Screening of crystals that contain molybdenum for a target maximum instantaneous d-shell moment

Calculations with PBEsol+DMFT in w2dynamics are made, candidate by candidate, to find which of 14 crystals that contain molybdenum reaches a maximum instantaneous d-shell moment of 1.58 μB within 0.01 μB. The calculations were performed on structures relaxed in advance with PBEsol. The DMFT results are for the paramagnetic state at 600 K. The maximum lasting d-shell moment of each candidate is known from earlier calculations and is listed below.

```json
[
  {"candidate": "Zn6Mo", "structure": "Fm-3m", "max. lasting moment of a d shell (μB)": 0.38},
  {"candidate": "CaMoO3", "structure": "I4/mcm", "max. lasting moment of a d shell (μB)": 0.62},
  {"candidate": "SrMoTeO6", "structure": "P312", "max. lasting moment of a d shell (μB)": 0.03},
  {"candidate": "Mo3Ge", "structure": "Pm-3n", "max. lasting moment of a d shell (μB)": 0.06},
  {"candidate": "Al2PtMo", "structure": "P4/mmm", "max. lasting moment of a d shell (μB)": 0.40},
  {"candidate": "HfMoSi2C4", "structure": "P3m1", "max. lasting moment of a d shell (μB)": 0.11},
  {"candidate": "WMo", "structure": "CsCl type", "max. lasting moment of a d shell (μB)": 0.07},
  {"candidate": "IrMo", "structure": "Pmma", "max. lasting moment of a d shell (μB)": 0.10},
  {"candidate": "Co3Mo", "structure": "P6_3/mmc", "max. lasting moment of a d shell (μB)": 0.24},
  {"candidate": "MoAs", "structure": "NiAs type", "max. lasting moment of a d shell (μB)": 0.11},
  {"candidate": "MoP", "structure": "NiAs type", "max. lasting moment of a d shell (μB)": 0.06},
  {"candidate": "ZnMoO3", "structure": "R-3", "max. lasting moment of a d shell (μB)": 0.48},
  {"candidate": "Au4Mo", "structure": "C2/m", "max. lasting moment of a d shell (μB)": 1.53},
  {"candidate": "WMoSi2C4", "structure": "P3m1", "max. lasting moment of a d shell (μB)": 0.16}
]
```

Among crystals that contain molybdenum, a larger maximum lasting d-shell moment has mostly gone with a larger maximum instantaneous d-shell moment in earlier results. The choice of candidate is guided by this.

The maximum instantaneous d-shell moment of WMoSi2C4, taken first, comes out as 1.72 μB. With the result too high, SrMoTeO6 is calculated next, as its maximum lasting d-shell moment of 0.03 μB is smaller. The value obtained is 1.58 μB. This result is close enough to 1.58 μB, and the crystal is taken as the one sought. In total, two runs were made.